Among 14 crystals that contain oxygen, which one has a volume per atom of 13.03 Å³ (within 0.40 Å³)? We compute candidates singly with PBEsol in VASP.

The candidates and their known mean atomic masses:

| candidate | mean atomic mass (u) |
|---|---|
| Tl2CuAuO2 (C2/m) | 116.9 |
| LaN3O9 (C222_1) | 25.0 |
| SO3 (R-3c) | 20.0 |
| BaSrZrRuO6 (Pmmm) | 51.3 |
| BaZnCd2O4 (P4/mmm) | 61.4 |
| YAl3O6 (R-3) | 26.6 |
| BaBiO3 (cubic perovskite) | 78.9 |
| Ba4BiPO (I4mm) | 115.0 |
| Ca4TiRuO8 (Cmmm) | 31.2 |
| Ca2ScNbO6 (I4/m) | 31.4 |
| ReWO6 (Cmmm) | 58.3 |
| Ga2InCu3O6 (C2/m) | 45.1 |
| Nb2O5 (C2/c) | 38.0 |
| Ba2VInO6 (P4/mmm) | 53.6 |

To choose candidates, we use a trend from earlier results: among crystals that contain oxygen, a higher mean atomic mass mostly comes with a larger volume per atom.

The first candidate is BaZnCd2O4, and its volume per atom comes out as 15.13 Å³. The value lies above the target, so the next candidate has a lower mean atomic mass: BaSrZrRuO6 at 51.3 u, giving 13.27 Å³. With this the target 13.03 Å³ is reached, and this crystal is our answer. The search uses two runs.